The task is to find the biaxial strain in the (0001) plane at which NbVCN (P3m1) has a mean nearest-neighbour distance of 2.1301 Å, within 0.0030 Å. The calculations use PBEsol in SIESTA. Results can be obtained at -3, -1.5, 0, +1.5 and +3 % only.

A first calculation at -1.5 % yields 2.0941 Å.
So far the value is too low. It is known that stretching a crystal usually moves its atoms apart. This points to +1.5 % as the next setting. The result is 2.1244 Å.
The result is still short of the target, though it moved the right way. The next run, at +3 %, gives 2.1395 Å.
The settings +1.5 % and +3 % are neighbours. The target 2.1301 Å lies between their results. Neither result is within the tolerance. The closest is +1.5 %, with 2.1244 Å. A straight line between the two results reaches 2.1301 Å at about +2.1 %.